Among 12 crystals that contain tin, a crystal with a band gap of 1.950 eV, to within 0.100 eV, was sought. Candidates were calculated one after another with LDA, using ABINIT. Before these calculations, the structures were relaxed with PBEsol. The table below gives the known mean atomic mass of each candidate.

```
candidate              mean atomic mass (u)
NiSn (CsCl type)                         89
HfSnO4 (R-3m)                            60
Sr2TiSnO6 (I4/m)                         44
SnS (P4_2/mmc)                           75
Ba2TiSnO6 (Fm-3m)                        54
MgSnO2 (P-4m2)                           44
SnPbO3 (Amm2)                            75
SiGeSn2 (P3m1)                           85
LiInSn (half-Heusler)                    80
Cs2SnCl6 (Fm-3m)                         66
SnO2 (I4_1/amd)                          50
TiSiSn2O8 (Cmm2)                         37
```

Earlier work on crystals that contain tin had shown a general tendency for a higher mean atomic mass to accompany a smaller band gap, and the search followed this tendency. MgSnO2 was calculated first, and its band gap was found to be 0.000 eV. As the value fell short of the target, the next candidate was TiSiSn2O8, whose mean atomic mass was lower at 37 u. The result was 1.894 eV. The value agreed with the target of 1.950 eV, so this crystal was taken as the one sought.